For SnO2 (rutile), we search for the biaxial strain in the (110) plane that gives a minimum direct gap of 2.007 eV within 0.040 eV, calculating each setting with HSE06 in VASP 6.6.1. The structures used here were not relaxed with the same method: they had been relaxed with r2SCAN beforehand. Keep in mind that calculations are available only at 0, +1.2, +2.4 and +3.6 %, so the answer has to be one of these settings.

The calculation at +1.2 % comes out at 2.538 eV. Too high. To learn which direction helps, we make a second run at 0 % and obtain 2.794 eV. A linear estimate from the last two points puts the target near +3.7 %. We take the closest setting, +3.6 %, and obtain 2.028 eV. That is close enough to the target of 2.007 eV, and the search ends after three runs.

The table below lists all runs described above, in the order in which they were made.

\begin{tabular}{lr}
\hline
strain (\%) & minimum direct gap (eV) \\
\hline
1.2 & 2.538 \\
0 & 2.794 \\
3.6 & 2.028 \\
\hline
\end{tabular}